The goal is a volume per atom of 29.28 Å³, within 0.01 Å³, for Sn3Te2Se (P-3m1). The setting to adjust is the strain along [0001] under uniaxial stress, and each run uses PET-OMAD-S in UPET 0.3.1. You may choose from -1, -0.5, 0, +0.5 and +1 %, and no other settings are possible.

Starting at 0 %, the result is 29.34 Å³. So far the result is too high, and it is known that stretching a crystal usually gives it more volume. The search therefore continues with -1 % and obtains 29.28 Å³. This result lies within the tolerance, and the search ends here.